Using the unnamed code with HSE06, the workflow calculates the maximum zone-centre phonon frequency without LO shift of 11 crystals of four elements one by one until it finds a value of 340.5 cm⁻¹, within 20.0 cm⁻¹.

Earlier calculations already provide the volume per atom for every candidate, and these values are collected in the following table.

| candidate | volume per atom (Å³) |
|---|---|
| SrCuAuGe2 (I-4m2) | 20.13 |
| La2TiInO6 (R-3) | 13.18 |
| Zn2GaPN4 (I-4) | 10.62 |
| HfNbV2N4 (P4/mmm) | 10.31 |
| Sr2NiCuP2 (P-6m2) | 20.33 |
| BaNaTa2O6 (P4/mmm) | 12.96 |
| KSrHf2O6 (P4/mmm) | 14.15 |
| SrCuSeF (P4/nmm) | 18.42 |
| Al2CuAsTe2 (I-4m2) | 25.96 |
| HfZnCu2S4 (I-42m) | 20.23 |
| InAgGeSe4 (I-4) | 27.00 |

Since, among crystals of four elements, the maximum zone-centre phonon frequency without LO shift has mostly been lower where the volume per atom is larger, the workflow takes this into account when choosing the next candidate.

For Zn2GaPN4, the first crystal calculated, the maximum zone-centre phonon frequency without LO shift is 905.3 cm⁻¹. This is too high, so the next candidate should have a larger volume per atom. The choice is Al2CuAsTe2, whose volume per atom is 25.96 Å³, and it gives 374.1 cm⁻¹. Drawing a straight line through the two most recent results places the target near a volume per atom of 26.93 Å³. The nearest remaining crystal is InAgGeSe4, at 27.00 Å³, which yields 280.6 cm⁻¹. After three runs, the workflow stops without a crystal that meets the target of 340.5 cm⁻¹. The results and the search rule both point to a volume per atom between 25.96 Å³ and 27.00 Å³, but no candidate left untried lies there. Of the crystals computed, Al2CuAsTe2 came nearest, with 374.1 cm⁻¹.